# Finding a crystal with a target formation energy among crystals of space group R-3m

This section describes a search among 9 crystals of space group R-3m for a formation energy of −0.665 eV/atom, within a tolerance of 0.060 eV/atom. Each candidate was calculated in turn with PBEsol as implemented in VASP 6.6.1. For each candidate, the mean nearest-neighbour distance is already known from earlier calculations, as listed below.

<table>
<tr><th>candidate</th><th>mean nearest-neighbour distance (Å)</th></tr>
<tr><td>Mg2Ni3B</td><td>2.31</td></tr>
<tr><td>Mg8Te3Se4S</td><td>2.77</td></tr>
<tr><td>AuSn</td><td>2.83</td></tr>
<tr><td>Cs2LiGaCl6</td><td>2.63</td></tr>
<tr><td>Ba3As2O8</td><td>1.92</td></tr>
<tr><td>KBiS2</td><td>2.92</td></tr>
<tr><td>Mg3ZnS4</td><td>2.56</td></tr>
<tr><td>ZrVN2</td><td>2.14</td></tr>
<tr><td>MgCd3</td><td>3.00</td></tr>
</table>

In earlier results for crystals of space group R-3m, the mean nearest-neighbour distance and the formation energy mostly rise together, so that a larger mean nearest-neighbour distance goes with a higher formation energy. We use this to pick candidates. The search begins with Mg3ZnS4. Its formation energy is −1.245 eV/atom. This is too low, so the next candidate should have a larger mean nearest-neighbour distance. We chose AuSn, with a mean nearest-neighbour distance of 2.83 Å, which gives −0.154 eV/atom. A linear estimate from the last two results places the target near a mean nearest-neighbour distance of 2.70 Å. The closest remaining candidate is Mg8Te3Se4S, at 2.77 Å, which gives −1.076 eV/atom. After three runs, the search was stopped without a match. Read together with the selection rule, the computed values point to a mean nearest-neighbour distance between 2.77 Å and 2.83 Å, but none of the remaining candidates lies in that range. Of all results, that of Mg8Te3Se4S came closest, at −1.076 eV/atom.